# Searching films with (010) faces for a given surface energy

We look among 13 films with (010) faces for one whose surface energy is 1.16 J/m², to within 0.05 J/m². Each candidate is calculated separately with PET-OMat-S+D3(BJ) in UPET.

From earlier calculations, the mean nearest-neighbour distance of each candidate is already known:

```
candidate	crystal structure	film	mean nearest-neighbour distance (Å)
Y2Si2O7(010)	P2_1/c	16.2 Å	1.7441
Zn2SO(010)	Cm	10.4 Å	2.0364
CsRbSiI5Br(010)	Imm2	7.9 Å	2.8756
Cd2HgTe2S(010)	Imm2	6.7 Å	2.6690
GaInN2(010)	Pmc2_1	17.5 Å	1.9984
Mg4TeSe3(010)	Cm	8.6 Å	2.5526
Al2InSb2As(010)	Cm	6.6 Å	2.5612
Al2GaInS6(010)	Cm	5.5 Å	2.2598
Cd4TeSeS2(010)	Cm	6.4 Å	2.5638
CeRhAs(010)	Pnma	8.6 Å	2.5557
AlGa3S6(010)	Cm	3.7 Å	2.2309
B5P3N2(010)	Imm2	14.8 Å	1.6925
Al2In3SbP4(010)	Cm	4.1 Å	2.4316
```

The choice is guided by earlier results for films with (010) faces, in which a larger mean nearest-neighbour distance mostly meant a lower surface energy.

1. The first crystal calculated is Cd4TeSeS2(010). Result: 0.42 J/m².
2. Below target. Next is Zn2SO(010), with a smaller mean nearest-neighbour distance of 2.0364 Å. Result: 0.72 J/m².
3. Too low. So next a crystal with a smaller mean nearest-neighbour distance: B5P3N2(010), whose mean nearest-neighbour distance is 1.6925 Å. It gives 2.26 J/m².
4. On a straight line through the last two points, the target needs a mean nearest-neighbour distance of roughly 1.9381 Å. Nearest among those left: GaInN2(010), at 1.9984 Å. It gives 1.73 J/m².

After four runs, the search ends without a match. The rule behind the search, together with the results, puts the mean nearest-neighbour distance of the wanted crystal between 1.9984 Å and 2.0364 Å, and no candidate we have not yet tried lies in that interval. The nearest result was for Zn2SO(010), with 0.72 J/m².